# Shear strain between [001] and [100] required for a target mean nearest-neighbour distance in Li3FeN2 (Ibam)

The aim was a mean nearest-neighbour distance of 2.0020 Å for Li3FeN2 (Ibam), with a tolerance of 0.0009 Å, reached by varying the shear strain between [001] and [100]. All runs were done in MACE at the MACE-MPA-0 level. Runs were available for 0, +1.8, +3.6 and +5.4 %, and only for these.

The search began at 0 %, which gave 2.0206 Å. The value from the first run was too high. That run had used an extreme setting, so all remaining settings lay on one side of it, and +1.8 % came next, giving 2.0147 Å. A straight line through the last two runs reached the target at about +5.7 %. The nearest available setting was +5.4 %, which gave 2.0024 Å. The search ended here, since the result was within the tolerance.